The search concerns SiGe (zinc blende): which thickness of a hydrogen-capped film with (110) faces gives a band gap of 1.538 eV, within 0.060 eV? It is carried out with HSE06@PBE in GPAW. The crystal structures had been relaxed with a different method, PBE, before these calculations. Runs can be performed at the following settings only: 4, 9.9, 15.9 and 21.8 Å.

The search begins at 4 Å, which gives 2.908 eV. An extreme setting was used first and produced a result above the target. Only one side of the range is left to search. 9.9 Å gave 1.769 eV. The direction was right, the step too short. The next run, at 15.9 Å, gives 1.529 eV. This is close enough to the target. The search was completed in three runs.